**Finding the share of As replaced by P that gives TaAs (NiAs type) the wanted lattice parameter a**

At which share of As replaced by P does the lattice parameter a of TaAs (NiAs type) come to 3.259 Å, within 0.004 Å? Calculations with PBEsol in VASP answer this. The available settings are limited to 0, 33.3, 50, 83.3 and 100 %, and no runs are possible between or beyond them.

The first run, at 50 %, gives 3.307 Å. That is above the target, but one point does not tell which way to go. A run at 83.3 % gives 3.275 Å. A straight line through the last two runs reaches the target at about 100 %. The nearest available setting is 100 %, which gives 3.259 Å. This is within the tolerance, so the search ends here after three runs.